For NiSb (NiAs type), we search for the pressure that gives a c-axis Drude plasma energy of 6.109 eV within 0.020 eV. The calculations use PBEsol in the unnamed code. Only the settings 0, 5, 10, 15 and 20 GPa are open to calculation.

A first calculation at 15 GPa gives 6.286 eV. The result exceeds the target, but one run alone does not indicate the direction. A second run at 20 GPa gives 6.377 eV. A straight line through the two latest results crosses the target near 5.3 GPa. We therefore calculate at 5 GPa, the nearest setting, and get 6.097 eV. With this value inside the tolerance, no further run is needed.